Calculations with PET-OMat-S+D3(BJ) in UPET are used to find the strain along [010] under uniaxial stress at which the transverse strain of W3MoSe8 (Pmm2) comes to −0.18 %, within 0.02 %. Calculations can be carried out only at the following settings: -3, -1.5, +1.5 and +3 %.

A first run was made at −1.5 %, giving 0.13 %. It is known that a crystal that is stretched in one direction usually shrinks across it. As the current value is too high, +3 % is chosen for the next run, and a value of −0.17 % is obtained. The result lies within the tolerance of the target, and no further runs are made. In total, two runs were required.